We look for the biaxial strain in the (100) plane that brings the density of NbP (I4_1md) to 6.51 g/cm³, allowing a deviation of 0.01 g/cm³. Each run uses PBEsol in GPAW 26.7.0. Keep in mind that the crystal can be computed at -0.75, 0, +0.75 and +1.5 % only.

We start at −0.75 %. The result is 6.68 g/cm³.

It is known that stretching a crystal usually lowers its density. Since the value so far is too high, this points the search toward 0 %, and that setting gives 6.62 g/cm³.

A linear estimate based on the last two runs gives about +1.38 %. Running at the nearest setting, +1.5 %, yields 6.51 g/cm³.

That result is close enough to 6.51 g/cm³, and the search stops after three runs.